**Selecting among crystals of space group Cm by effective hole mass**

Task: find which of 12 crystals of space group Cm has an effective hole mass of 0.364 mₑ, within 0.008 mₑ. Effective hole mass is calculated one candidate at a time with PBE+D3(BJ) in GPAW. Structural relaxation was done separately, with PBEsol, before these runs. The band gap of each candidate is known from earlier calculations and is listed below.

| candidate | band gap (eV) |
|---|---|
| MgZnCd2Te4 | 1.128 |
| AlGaSe3 | 0.765 |
| Al3GaSb3As | 0.459 |
| Ga4In2AsP5 | 0.614 |
| Al4AsP3 | 1.456 |
| Al3Ga3As2P4 | 1.414 |
| Be3CdTe4 | 2.012 |
| Al5As2P3 | 1.433 |
| Mg3CdTe4 | 1.835 |
| Ga5As2P3 | 1.327 |
| Al3Ga3AsP5 | 1.470 |
| Al3Ga3As5P | 1.326 |

Earlier results for crystals of space group Cm show that those with a larger band gap mostly have a larger effective hole mass. This guides the choice of the next candidate.

The search starts with Mg3CdTe4: effective hole mass is 0.346 mₑ.

Be3CdTe4 follows, chosen for its larger band gap of 2.012 eV. Result: 0.364 mₑ.

This is close enough to 0.364 mₑ. The crystal sought has been found after two runs.